Tuning of SiC (P6_3mc) toward a target density by means of the biaxial strain in the (0001) plane

The question addressed here is which biaxial strain in the (0001) plane yields a density of 3.348 g/cm³ for SiC (P6_3mc), within 0.010 g/cm³. It is answered by Tersoff calculations in LAMMPS. Runs are possible at -2, -1, 0, +1 and +2 % only, and no other settings were considered.

The initial run is performed at 0 % and gives 3.398 g/cm³. The last value was found to be too high. This points to the side of +1 %, because stretching a crystal usually lowers its density, and a value of 3.342 g/cm³ was obtained with that setting. The target value, 3.348 g/cm³, is thus reached within the tolerance, and the search was stopped.